### A search over the biaxial strain in the (010) plane for a chosen in-plane stress of GaFe4Os2Sn (Amm2)

At which biaxial strain in the (010) plane does the in-plane stress of GaFe4Os2Sn (Amm2) reach 3.45 GPa, within 0.80 GPa? We answer this with a series of PBEsol calculations in GPAW 26.7.0. Only the settings -2.4, -1.2, +1.2 and +2.4 % were available for the calculations, and any answer must be drawn from them.

A first calculation at -2.4 % gives -7.47 GPa. The value so far was too low. Because more stretching needs more tensile stress, the next run used +1.2 %, which gave 3.93 GPa. This lies within the tolerance, so the search ends here. Between the calculated points, a value of exactly 3.45 GPa would correspond to about +1.05 %.